The pressure is varied until the band gap of GeSnS2 (Pmn2_1), calculated with PBEsol0 in PySCF, lies within 0.030 eV of 1.745 eV. Before these calculations, all structures had been relaxed with rVV10. Calculations are available only at 0, 2, 4 and 8 GPa.

The first run, at 0 GPa, gives 2.043 eV.

At the first setting, which lies at one end of those available, the value is too high. It follows that the next candidate is 4 GPa. This run gives 1.752 eV. That is close enough to 1.745 eV. The search needed two runs in all.